## Screening of crystals of space group P-4m2 that contain phosphorus for a target minimum optical phonon frequency

Calculations with PET-OMat-S+D3(BJ) in UPET were performed for one candidate at a time, to identify which of 9 crystals of space group P-4m2 that contain phosphorus has a minimum optical phonon frequency of 58 cm⁻¹ within 2 cm⁻¹.

The volume per atom of each candidate, taken from earlier calculations, is listed below.

```
candidate   volume per atom (Å³)
AlGaIn2P4                   22.7
ZrTiCo2P2                   14.0
In2AsP                      27.0
Ga2AsP                      21.5
Al2AsP                      21.5
GaIn5P6                     24.6
Al3CuP2Se2                  20.7
AlInP2                      22.7
Al4AsP3                     20.9
```

The choice of candidates relied on earlier results for crystals of space group P-4m2 that contain phosphorus, in which the minimum optical phonon frequency is mostly lower where the volume per atom is larger.

Starting with Ga2AsP, the minimum optical phonon frequency comes out as 82 cm⁻¹. To lower the result, a candidate with a larger volume per atom was selected: GaIn5P6, with 24.6 Å³. It gives 47 cm⁻¹. Since the value falls short of the target, AlGaIn2P4 was taken next because of its smaller volume per atom of 22.7 Å³. The result is 59 cm⁻¹. The result matches the target of 58 cm⁻¹ within the tolerance, so this is the crystal sought.